The search runs over 12 crystals that contain oxygen. The target mean nearest-neighbour distance is 2.03 Å, within 0.02 Å. One candidate at a time gets an LDA calculation in GPAW.

One thing is known in advance: the mean atomic mass. This table gives it for each candidate.

```
candidate     structure  mean atomic mass (u)
BaHf2PbO6          Amm2                    80
K2O        antifluorite                    31
KInO2              R-3m                    46
AlPO4               I-4                    20
V2Mn2O7            C2/m                    29
Zr2HfGeO8           I-4                    47
MgZnO2              R3m                    30
SiGeSn2O8          C2/m                    39
ScNbSi2O8         I-4m2                    27
TaAlPb2O6        P4/mmm                    72
CdCuO2           P4/mmm                    52
NbO               Pm-3m                    54
```

We can lean on earlier results for crystals that contain oxygen. In those, the mean nearest-neighbour distance is mostly larger where the mean atomic mass is higher. So we pick candidates with that in mind. We start with SiGeSn2O8. The result is 1.85 Å. We fell short. So we pick CdCuO2, which has a higher mean atomic mass of 52 u. The result is 2.03 Å. This meets 2.03 Å within the tolerance. So the search has found its crystal.